# Searching crystals of the WC type for a target density

To determine which of 9 crystals of the WC type has a density of 6.21 g/cm³ (tolerance 0.30 g/cm³), successive BLYP calculations were performed in VASP, one candidate at a time. The following table gives the known mean atomic mass of each candidate.

| candidate | mean atomic mass (u) |
|---|---|
| WC | 97.93 |
| PtSe | 137.03 |
| PbS | 119.63 |
| AgRh | 105.39 |
| NbTe | 110.25 |
| TiO | 31.93 |
| TiC | 29.94 |
| CoO | 37.47 |
| AlSn | 72.85 |

The selection relied on a trend seen in earlier results for crystals of the WC type, in which a higher mean atomic mass usually accompanies a higher density.

TiC was calculated first, with a density of 4.44 g/cm³. With the result below the target, the search moved to CoO, whose mean atomic mass is higher at 37.47 u, and obtained 6.30 g/cm³. This crystal thus satisfies the target of 6.21 g/cm³ and concludes the search.